### Adjusting the density of MgPb4Se4S (I4mm) by varying the biaxial strain in the (110) plane

Which biaxial strain in the (110) plane brings the density of MgPb4Se4S (I4mm) to 7.010 g/cm³, within 0.010 g/cm³, was established by successive PBE calculations with VASP. Calculations are available only at 0, +0.8, +1.6 and +2.4 %, so the search is confined to these settings.

At 0 %, the initial run yields 7.107 g/cm³. It is known that stretching a crystal usually lowers its density. As the result so far was too high, the search continued with +0.8 %, yielding 7.006 g/cm³.

This lies within the tolerance, and the search ended there. Interpolated between the runs, the setting for exactly 7.010 g/cm³ lies at about +0.768 %.